# Steering Mo2SeS3 (single layer) towards a target band gap through the biaxial strain in its plane

Our target is a band gap of 1.69 eV for Mo2SeS3 (single layer), within 0.02 eV, and the setting to vary is the biaxial strain in its plane. Each run is a PBEsol calculation in FLEUR MaX-R8.1. The calculations can only be run at a fixed set of settings, however: 0, +0.5, +1 and +2 %.

At 0 %, the starting point, the result is 1.73 eV. The search began at an extreme setting, and the result came out too high. That leaves settings on one side only. Trying +0.5 % next gives 1.68 eV. The result is within the tolerance, so the search finishes after two runs.